For ZrHfCo4Si4 (Cmmm), we vary the share of Si replaced by Ge and calculate the lattice parameter c with LDA in VASP until it meets 5.22 Å, within 0.01 Å. We can run calculations only at 0, 25, 50, 75 and 100 %.

At 0 %, the first calculation yields 5.19 Å. An extreme setting gives the first value, and that value is too low. The search therefore continues on the one remaining side with 25 %, which returns 5.22 Å. That is within the tolerance, which ends the search after two runs.